We searched for the strain along [001] under uniaxial stress that brings the density of ZrN (rock salt) to 7.361 g/cm³ within 0.008 g/cm³, using PBEsol in the unnamed plane-wave code. The calculations are limited to 0, +1, +2 and +3 %.

The run at +3 % comes first and gives 7.258 g/cm³. So far the result is too low, and stretching a crystal usually lowers its density. The search therefore moves to +2 %, with 7.309 g/cm³. A straight line through the last two runs reaches the target near +1.0 %. The nearest available setting, +1 %, gives 7.359 g/cm³. That matches 7.361 g/cm³ within tolerance, so the search stops here, after three runs.